For CuGe4Te2Se3 (I4mm), the density should come to 6.33 g/cm³, within 0.02 g/cm³, and the task is to find the pressure that does this. Calculations are made with r2SCAN in VASP. The calculations can be set up at 0, 1, 2, 3 and 4 GPa, and at no other settings.

First run: at 2 GPa, the value is 6.29 g/cm³. The value so far is too low. Since pressure raises the density, the next run moves to 4 GPa, which gives 6.50 g/cm³. The results at 2 GPa and 4 GPa bracket the target. A run at 3 GPa, between the two, gives 6.40 g/cm³. The search ends without a match. The target of 6.33 g/cm³ lies between the results of 2 GPa and 3 GPa, which are neighbours among the available settings, yet both fall outside the tolerance. 2 GPa comes closest, at 6.29 g/cm³. Interpolating linearly between the two gives about 2.4 GPa for the target.